# Finding a given formation energy among crystals of space group R-3

Task: find which of 12 crystals of space group R-3 has a formation energy of −0.80 eV/atom, within 0.10 eV/atom. Formation energy calculated one candidate at a time with r2SCAN+D3(BJ) in the unnamed plane-wave code. Known values of mean nearest-neighbour distance from previous calculations, per candidate:

| candidate | mean nearest-neighbour distance (Å) |
|---|---|
| ZnGeO3 | 1.8908 |
| La2MgGeO6 | 2.0134 |
| GaInO3 | 1.9776 |
| LiTaO3 | 1.9477 |
| ScGa3O6 | 1.9395 |
| ZnSiSe3 | 2.3862 |
| LiSbO3 | 1.9871 |
| MgSiSe3 | 2.4885 |
| MgPSe3 | 2.3005 |
| MgAsSe3 | 2.3985 |
| SiSbTe3 | 2.5923 |
| ScSiSe3 | 2.3660 |

The choice of candidates relies on earlier results for crystals of space group R-3, in which a larger mean nearest-neighbour distance has mostly come with a higher formation energy. The first candidate, LiSbO3, gives −1.87 eV/atom. This is too low, so the next candidate has a larger mean nearest-neighbour distance: MgPSe3, with 2.3005 Å. It gives −0.74 eV/atom. That meets the target of −0.80 eV/atom, so this crystal is the one looked for. Stopped after two runs.